We have 10 crystals that contain platinum and want the one whose maximum zone-centre phonon frequency without LO shift is 430 cm⁻¹, give or take 9 cm⁻¹. Using rev-vdW-DF2 in VASP, we compute the maximum zone-centre phonon frequency without LO shift candidate by candidate.

Here are the candidates with their known mean atomic mass:

| candidate | mean atomic mass (u) |
|---|---|
| PtSiSnC (R3m) | 88.47 |
| PdPtSe2S2 (P2_1) | 87.26 |
| ZrPtSe2S2 (P3m1) | 84.73 |
| ZrPtSe2S2 (Pm) | 84.73 |
| NbPtSe2S2 (P3m1) | 85.01 |
| PtSO (P3m1) | 81.05 |
| HfPtSi (half-Heusler) | 133.89 |
| PtSe2 (CdI2 type) | 117.67 |
| Pt3TeSe5 (P31m) | 123.08 |
| PdPtSe2S2 (Pc) | 87.26 |

Earlier results give a guide for crystals that contain platinum: when the mean atomic mass is higher, the maximum zone-centre phonon frequency without LO shift is mostly lower. First up is PdPtSe2S2 (Pc), with a maximum zone-centre phonon frequency without LO shift of 358 cm⁻¹. The value is too low. Going to a lower mean atomic mass, the next candidate is ZrPtSe2S2 (P3m1) at 84.73 u, giving 311 cm⁻¹. For ZrPtSe2S2 (P3m1), the value went the wrong way despite the rule of thumb. Clearly the mean atomic mass does not decide everything, and the search continues. Since the result is below the target, we pick PtSO, with a lower mean atomic mass of 81.05 u. Result: 433 cm⁻¹. So this is the crystal we wanted, and the search ends here.